Here the question is at which pressure the volume per atom of HgS (rock salt) comes to 20.63 Å³ (within 0.10 Å³). Calculations with PBE in VASP 6.6.1 provide the answer. Runs are available at 0, 2, 4, 6 and 8 GPa and at no other settings.

At 0 GPa, the starting point, the result is 21.69 Å³.
The value so far is too high. Since pressure lowers the volume per atom, the next run moved to 4 GPa, which gave 20.57 Å³.
That result lies within the tolerance, and no further runs were needed. The search took two runs in total.